Matching a chosen maximum zone-centre phonon frequency without LO shift within a set of crystals of four elements

Which of these 11 crystals of four elements reaches a maximum zone-centre phonon frequency without LO shift of 214 cm⁻¹, to within 20 cm⁻¹? To find out, we run PET-MAD-S 1.6 calculations in UPET, one crystal after another.

Earlier calculations give the volume per atom of all candidates, collected in the following table.

| candidate | volume per atom (Å³) |
|---|---|
| KIn3Sb2Te2 (P-4m2) | 39.5 |
| YAl4BN6 (P3m1) | 10.8 |
| Be3AlBi2P (P-6m2) | 19.9 |
| Al2Ga3SbAs4 (R3m) | 24.1 |
| RbInPbP2 (P-4m2) | 36.6 |
| GaIn2Sb3N6 (Cm) | 18.0 |
| Ti3Al2WC2 (P3m1) | 13.6 |
| SrLi2Ta2Se7 (I4/mmm) | 22.9 |
| Na2TlBC2 (P-6m2) | 15.1 |
| Sc2Ga2InN5 (Immm) | 10.9 |
| HfReTe2S2 (Imm2) | 24.6 |

Among crystals of four elements, a larger volume per atom has mostly gone with a lower maximum zone-centre phonon frequency without LO shift in earlier results, and the search uses this to choose candidates. For YAl4BN6, the first candidate, we get 1137 cm⁻¹. Too high, so we pick a candidate with a larger volume per atom. KIn3Sb2Te2 has 39.5 Å³ and gives 186 cm⁻¹. Drawing a straight line through the two latest results, we expect the target near a volume per atom of 38.7 Å³. The closest remaining candidate is RbInPbP2 (36.6 Å³), which gives 224 cm⁻¹. This is the crystal we were looking for, and the search ends here.